**Which biaxial strain in its plane gives NbSeI2 (single layer) the wanted band gap**

This search finds the biaxial strain in its plane that gives NbSeI2 (single layer) a band gap of 0.57 eV, within 0.02 eV. Each run is a PBE calculation in CP2K. All calculations use structures previously relaxed with PBEsol. Calculations are available only at -2.4, -1.2, 0, +1.2 and +2.4 %.

A first calculation at 0 % returns 0.65 eV. This is too high, and a single run does not show which way to go. A second run at +2.4 % gives 0.77 eV. A straight line through the two latest results meets the target near -1.6 %, so the next run uses -1.2 % and gives 0.56 eV. At -1.2 %, the value of 0.56 eV meets the target of 0.57 eV. The search took three runs.

Each run mentioned above appears in the table below, earliest first.

```json
[
  {"strain (%)": 0, "band gap (eV)": 0.65},
  {"strain (%)": 2.4, "band gap (eV)": 0.77},
  {"strain (%)": -1.2, "band gap (eV)": 0.56}
]
```